The question here is at which biaxial strain in the (0001) plane the minimum direct gap of MgCdTe2 (P3m1) reaches 1.36 eV, within 0.01 eV. We'll answer it with PBE calculations in Elk 10.4.9. For the structures, we started from ones relaxed with PBEsol. We can only run it at -1.6, -0.8, 0, +0.8 and +1.6 %, so those are the settings to pick from.

Starting at 0 %, we get 1.39 eV. That's too high, and from one run we can't tell which way to go, so we try +1.6 %. It gives 1.28 eV. A linear estimate based on the last two runs says about +0.44 %. The nearest setting we have is +0.8 %, giving 1.36 eV. So we're within the tolerance, and that ends the search.